The target is a defect formation energy of 2.996 eV, with a tolerance of 0.090 eV. We compute candidates from 16 selenium vacancies one after the other, using rev-vdW-DF2 in VASP. For each candidate, the maximum shift of a host atom is known from earlier calculations. The table lists these values.

| candidate | crystal structure | defect | max. shift of a host atom (Å) |
|---|---|---|---|
| W2Mo2Te3Se5 | P3m1 | Se vacancy (site 4 of 5), cell of 35 atoms | 0.06 |
| Mo2Te3Se | P2_1/m | Se vacancy, cell of 23 atoms | 0.19 |
| ZrPtSe2S2 | P3m1 | Se vacancy (next to 3 Pt), cell of 23 atoms | 0.05 |
| PtSnSe2S2 | P2/m | Se vacancy, cell of 23 atoms | 0.24 |
| TaMo3Se4S4 | P3m1 | Se vacancy (site 2 of 4), cell of 35 atoms | 0.05 |
| MgIn2Se4 | R-3m | Se vacancy (3-fold site), cell of 27 atoms | 0.96 |
| Sn2SeS3 | Cm | Se vacancy (site 2 of 2), cell of 23 atoms | 0.67 |
| Nb2W2Te3Se5 | P3m1 | Se vacancy (site 3 of 5), cell of 35 atoms | 0.14 |
| TiSnTe2Se2 | Pm | Se vacancy (next to 2 Sn and 1 Ti), cell of 23 atoms | 0.53 |
| GeSb2Se4 | – | Se vacancy (site 3 of 4), sheet, cell of 27 atoms | 0.33 |
| WMo3Se8 | P-6m2 | Se vacancy (site 1 of 4), cell of 35 atoms | 0.09 |
| Pt2SnSe6 | P-3m1 | Se vacancy (site 1 of 3), cell of 35 atoms | 0.13 |
| TaMoSe2S2 | P-6m2 | Se vacancy, cell of 23 atoms | 0.05 |
| WMoSe2S2 | P-6m2 | Se vacancy, cell of 23 atoms | 0.06 |
| ZrHfSe4 | P-3m1 | Se vacancy (next to 3 Zr), +1.5% biaxial strain in the (0001) plane, cell of 23 atoms | 0.08 |
| Bi3Sb3Se4S2 | P3m1 | Se vacancy (site 1 of 4), cell of 35 atoms | 0.38 |

Among selenium vacancies, a larger maximum shift of a host atom has mostly gone together with a lower defect formation energy in earlier results, and the search makes use of this.

Candidate one is the Se vacancy in ZrHfSe4, which yields 3.462 eV. The result lies above the target. We move to a larger maximum shift of a host atom and choose the Se vacancy in PtSnSe2S2 (0.24 Å), which yields 1.887 eV. A straight line through the last two results puts the target at a maximum shift of a host atom of about 0.13 Å. Among the remaining candidates the Se vacancy in Pt2SnSe6 comes nearest (0.13 Å), and it gives 1.935 eV. Too low. Next comes the Se vacancy in WMo3Se8, with a smaller maximum shift of a host atom of 0.09 Å. We obtain 3.057 eV. That is within the tolerance, so the search has found its crystal.